**Finding the strain along [11-20] under uniaxial stress that sets the volume per atom of Hg2TeS (R3m)**

Which strain along [11-20] under uniaxial stress brings the volume per atom of Hg2TeS (R3m) to 28.814 Å³? We accept results within 0.008 Å³. Each run is done with GPAW at the LDA level. The list of possible settings is fixed: -0.75, 0, +0.75 and +1.5 %. Runs at other settings are not possible.

At +0.75 %, the first calculation gives 28.868 Å³. The search stands at a value that is too high. It is known that stretching a crystal usually gives it more volume. Following that, the next setting is -0.75 %. It gives 28.756 Å³. The last two runs suggest, by a straight line, a setting of about +0.03 %. The closest we can use is 0 %. It gives 28.813 Å³. This value is close enough to the target of 28.814 Å³. The search took three runs.

The table below lists every run described above, in the order it was made.

```
strain (%)  volume per atom (Å³)
0.75                      28.868
-0.75                     28.756
0                         28.813
```